# Search over biaxial strain in the (0001) plane for a chosen mean nearest-neighbour distance of NbMoS4 (P-6m2)

The task is to find the biaxial strain in the (0001) plane at which the mean nearest-neighbour distance of NbMoS4 (P-6m2) reaches 2.4481 Å, within 0.0010 Å. Calculations with PBE+D3(BJ) in the unnamed plane-wave code answer this. Calculations are available only at 0, +1, +2 and +3 %.

Run 1 is at 0 % and gives 2.4332 Å. A result that is too low calls for a change of setting. The change is chosen because stretching a crystal usually moves its atoms apart. +1 % is taken next. It yields 2.4406 Å. A linear estimate gives about +2.0 %. The run is made at +2 %, as close as the settings allow. The result is 2.4484 Å. This is within the tolerance. The search ends here.